Using r2SCAN calculations in VASP 6.6.1, one crystal at a time, we look among 13 crystals that contain strontium for a basal-plane phonon-limited hole mobility at 300 K of 36 cm²/(V s), within 8 cm²/(V s). For the mobility, the bands were fitted to HSE06 in VASP, and the electron–phonon couplings come from a GGA in Quantum ESPRESSO. The table below lists, for each candidate, the band gap obtained in earlier calculations.

| candidate | structure | band gap (eV) |
|---|---|---|
| SrZn2As2 | P-3m1 | 0.7 |
| SrCa2Te3 | P-3m1 | 2.0 |
| SrCa2Se3 | P-3m1 | 2.5 |
| SrZn2P2 | P-3m1 | 1.1 |
| SrPH | R3m | 1.1 |
| SrAg2Se2 | P-3m1 | 1.0 |
| SrAsH | R3m | 1.0 |
| SrSbH | R3m | 0.6 |
| SrMg2Sb2 | P-3m1 | 1.3 |
| SrMg2As2 | P-3m1 | 1.7 |
| Sr2TeS | R-3m | 2.1 |
| SrPbTe2 | R-3m | 2.0 |
| SrCaTe2 | R-3m | 2.0 |

For crystals that contain strontium, earlier results indicate that band gap and basal-plane phonon-limited hole mobility at 300 K mostly run against each other. A larger band gap tends to mean a smaller value of basal-plane phonon-limited hole mobility at 300 K, and we let this steer the search. The search opens with SrMg2As2, whose basal-plane phonon-limited hole mobility at 300 K is 77 cm²/(V s). We are above the target and therefore move to a larger band gap. For SrCa2Te3, at 2.0 eV, we find 57 cm²/(V s). If the last two results are joined by a straight line, the target falls at a band gap of about 2.3 eV. The remaining candidate closest to this is Sr2TeS, with 2.1 eV, and we find 46 cm²/(V s). This is too high, so we turn to a crystal with a larger band gap: SrCa2Se3, whose band gap is 2.5 eV. It gives 33 cm²/(V s). With this result the search ends, since the crystal matches the target of 36 cm²/(V s).